### Search among crystals that contain oxygen for a set minimum optical phonon frequency

The aim is to find, among 11 crystals that contain oxygen, one with a minimum optical phonon frequency of 69 cm⁻¹ to within 6 cm⁻¹. Each candidate is calculated in turn with r2SCAN in the unnamed plane-wave code. Below is the bulk modulus of each candidate, as obtained in earlier calculations.

| candidate | bulk modulus (GPa) |
|---|---|
| ScTaO4 (Pnc2) | 186.51 |
| ZrTiPb2O6 (Cm) | 116.87 |
| InCuO2 (R-3m) | 140.47 |
| MgSc2HfO6 (R3) | 175.34 |
| ZrO2 (P4_2/mnm) | 213.09 |
| ZrHfGe2O8 (I-4) | 233.24 |
| Cu2O (Pn-3m) | 127.26 |
| AlInCu2O4 (P-3m1) | 157.54 |
| Al3GaO6 (R-3) | 206.03 |
| AlGaCu2O4 (P-3m1) | 181.55 |
| ZnCdO2 (R3m) | 120.69 |

Earlier results for crystals that contain oxygen show that those with a higher bulk modulus mostly have a higher minimum optical phonon frequency. This guides the choice of candidates.

The first candidate is MgSc2HfO6, and its minimum optical phonon frequency comes out as 176 cm⁻¹. Since the value is above the target, we turn to ZrTiPb2O6, with a lower bulk modulus of 116.87 GPa. It returns 32 cm⁻¹. A straight line through the last two results puts the target at a bulk modulus of about 131.89 GPa. Of the remaining candidates, Cu2O comes nearest (127.26 GPa), and it gives 72 cm⁻¹. That meets the target of 69 cm⁻¹ within the tolerance. The search ends here, after three runs.